Worked example: choosing among crystals of two elements by density

We want to find, among 11 crystals of two elements, a crystal with a density of 3.829 g/cm³, allowing 0.400 g/cm³ either way. The density is calculated one candidate after another with PBE+D3(BJ) in VASP.

For each candidate we already know the mean atomic mass, as shown in the following table.

| candidate | mean atomic mass (u) |
|---|---|
| SnTe (P4/mmm) | 123.2 |
| Mo3Sb7 (Im-3m) | 114.0 |
| SiGe (R-3m) | 50.4 |
| HfB2 (P6/mmm) | 66.7 |
| CrI3 (R-3) | 108.2 |
| GaCo (CsCl type) | 64.3 |
| MgS (zinc blende) | 28.2 |
| CS2 (Cmce) | 25.4 |
| Be2Al (P6/mmm) | 15.0 |
| La3Te4 (I-43d) | 132.4 |
| Ag3Au (Cu3Au type) | 130.1 |

Among crystals of two elements, earlier results show that a higher mean atomic mass mostly goes with a higher density. This trend helps us decide which candidate to try next.

The search opens with SnTe, whose density is 7.303 g/cm³. We are above the target and therefore move to a lower mean atomic mass. For GaCo, at 64.3 u, we find 9.224 g/cm³. The step to GaCo went against the rule of thumb and away from the target. The mean atomic mass alone does not settle the matter, so we go on. Since the result is too high, we choose Be2Al, whose mean atomic mass of 15.0 u is lower. The calculation gives 2.369 g/cm³. If the last two results are joined by a straight line, the target falls at a mean atomic mass of about 25.5 u. The remaining candidate closest to this is CS2, with 25.4 u, and we find 1.659 g/cm³. Contrary to our rule of thumb, CS2 takes us further from the target. Clearly the mean atomic mass does not decide everything, and the search goes on. Since the result is too low, we choose SiGe, whose mean atomic mass of 50.4 u is higher. The calculation gives 3.915 g/cm³. This is the crystal we were looking for, and it took five runs to find it.